# Finding the biaxial strain in the (110) plane that gives CsPbBr2Cl (P4/mmm) a chosen mean nearest-neighbour distance

Our goal: tune the biaxial strain in the (110) plane until the mean nearest-neighbour distance of CsPbBr2Cl (P4/mmm) comes to 3.076 Å, to within 0.003 Å. Each run is an LDA calculation done in the unnamed plane-wave code. The settings we can run are -2, -1, 0, +1 and +2 %, and those are the only ones available to us.

A first run at 0 % gives 3.060 Å. The value so far is too low. We know that stretching a crystal usually moves its atoms apart, so the next setting should be on the side this points to. That is +2 %, and it gives 3.085 Å.

If we draw a straight line through the last two points, it hits the target near +1.3 %. So we run at +1 %, the closest available setting, and get 3.075 Å. We can stop here. The run at +1 % gives 3.075 Å, close enough to 3.076 Å, and the search took three runs.